Question: which of 13 crystals of space group P-4m2 reaches a density of 6.37 g/cm³, within 0.20 g/cm³? I compute candidates one by one using PBEsol in GPAW.

Known values of the mean atomic mass for the candidates:

```
candidate      mean atomic mass (u)
Al3Ga3Ag2                        63
TaSiGe2                          89
Zr3HfO8                          48
Fe2Co3Pt3                       109
LuYPt2Sb2                       150
TaSi5Ge6                         63
HfSi3C4                          39
ScTaO4                           48
K2MnCdCu2S4                      50
ZnCuO2                           40
HfPbO4                           75
Hf4SiGeSn2O16                    55
InAuSb2                         139
```

For crystals of space group P-4m2, earlier results show mean atomic mass and density mostly rising together: a higher mean atomic mass usually means a higher density. I pick candidates accordingly.

My first run is for LuYPt2Sb2. The density is 10.92 g/cm³. The result is above the target. Next is TaSiGe2, whose mean atomic mass is lower at 89 u. It gives 6.35 g/cm³. This is the crystal I was looking for, so the search ends here.